Searching crystals that contain magnesium for the desired Fermi velocity

Which of 10 crystals that contain magnesium has a Fermi velocity of 5.990 ×10⁵ m/s, within 0.200 ×10⁵ m/s? The candidates were calculated one at a time with SCAN in VASP 6.6.1 to answer this. Before these calculations, all structures were relaxed with PBEsol. The mean atomic mass, already known for each candidate, is listed in the following table.

```json
[
  {"candidate": "MgHgTeSe", "structure": "R3m", "mean atomic mass (u)": 107.87},
  {"candidate": "MgCrO2", "structure": "P4/mmm", "mean atomic mass (u)": 27.07},
  {"candidate": "MgIn2As", "structure": "Cm", "mean atomic mass (u)": 82.22},
  {"candidate": "MgCoAsCl", "structure": "P3m1", "mean atomic mass (u)": 48.40},
  {"candidate": "MgCoO2", "structure": "P4/mmm", "mean atomic mass (u)": 28.81},
  {"candidate": "MgCo", "structure": "WC type", "mean atomic mass (u)": 41.62},
  {"candidate": "MgSiAs2", "structure": "R-3m", "mean atomic mass (u)": 50.56},
  {"candidate": "MgSiSb2", "structure": "R-3m", "mean atomic mass (u)": 73.98},
  {"candidate": "MgNiAsCl", "structure": "P-6m2", "mean atomic mass (u)": 48.34},
  {"candidate": "MgSiP2", "structure": "R-3m", "mean atomic mass (u)": 28.58}
]
```

Earlier results for crystals that contain magnesium show that those with a higher mean atomic mass mostly have a higher Fermi velocity, and this guided the choice of candidates.

The first candidate is MgCo, whose Fermi velocity comes out as 3.487 ×10⁵ m/s.

To raise the value, the search moves to a higher mean atomic mass and takes MgSiSb2 (73.98 u), which gives 7.828 ×10⁵ m/s.

Being too high, the result leads to MgCoAsCl, a candidate with a lower mean atomic mass of 48.40 u. Its calculation gives 5.994 ×10⁵ m/s.

This crystal meets the target within the tolerance and ends the search.